This search uses PBE in VASP 6.6.1 to find out at which biaxial strain in the (0001) plane the minimum direct gap of NaS (P-62m) comes to 1.60 eV, within 0.01 eV. The available settings are limited to -2, -1, 0, +1 and +2 %.

At +2 %, the first result is 1.79 eV. Run one used an extreme setting, and its value was too high. That leaves settings on one side only, and 0 % comes next, giving 1.70 eV. Drawing a straight line through the last two results puts the target near -2.2 %. We run the nearest available setting, -2 %, and get 1.61 eV. This is close enough to 1.60 eV, and the search ends.